Reaching a target maximum atomic spin moment in InCo2Ni (I4/mmm) through the biaxial strain in the (001) plane

The question is at which biaxial strain in the (001) plane the maximum atomic spin moment of InCo2Ni (I4/mmm) reaches 1.44 μB, within 0.01 μB. I answered it with PBE calculations in FLEUR MaX-R8.1. Runs are restricted to the following settings: -1.2, 0, +1.2 and +2.4 %.

At 0 %, the first calculation gives 1.49 μB. Too high, and one result says nothing about the direction. The next run, at -1.2 %, gives 1.52 μB. Linearly, the last two runs point to about +2.0 %. The nearest setting is +2.4 %, and the calculation there gives 1.41 μB. The straight line through the two most recent points crosses the target at about +1.4 %. Running at +1.2 %, the nearest option, gives 1.45 μB. This is close enough to 1.44 μB, and the search ends after four runs.